# Tuning the density of LuScTa2Se8 (Cm) by biaxial strain in the (010) plane

For LuScTa2Se8 (Cm), we need the biaxial strain in the (010) plane at which its density comes to 6.34 g/cm³ within 0.03 g/cm³. We find it with PBE runs in VASP. Any run has to use one of -3, -1.5, 0, +1.5 and +3 %.

First, at 0 %: 6.08 g/cm³. It is known that stretching a crystal usually lowers its density. As the current value is too low, the search moves to -3 % and obtains 6.34 g/cm³. The target of 6.34 g/cm³ is thus met within the tolerance after two runs.